Which of 9 crystals of space group Cm has an effective electron mass of 0.186 mₑ, within 0.010 mₑ? Effective electron mass is calculated for one candidate at a time with TASK in GPAW. Structure relaxation was carried out with r2SCAN prior to the calculations reported here.

For each candidate, the band gap from earlier calculations is listed below.

| candidate | band gap (eV) |
|---|---|
| MgSiO3 | 3.40 |
| Tl3AsSe2S | 1.73 |
| Cd4TeSe2S | 1.76 |
| GeSnC2 | 2.55 |
| Mg2ZnCd2Se2S3 | 3.22 |
| Zn4TeSe2S | 2.48 |
| GaAuHg2Se3S | 0.50 |
| ZrSi2Ge4SnO16 | 3.65 |
| Ge4Sn3Te6Se | 0.59 |

The choice of the next candidate follows a trend seen in earlier results for crystals of space group Cm: a larger band gap mostly comes with a larger effective electron mass. Candidate 1: Mg2ZnCd2Se2S3, result 0.263 mₑ. Above target. A candidate with a smaller band gap is taken: Zn4TeSe2S, band gap = 2.48 eV, giving 0.177 mₑ. The crystal sought has been found, after two runs.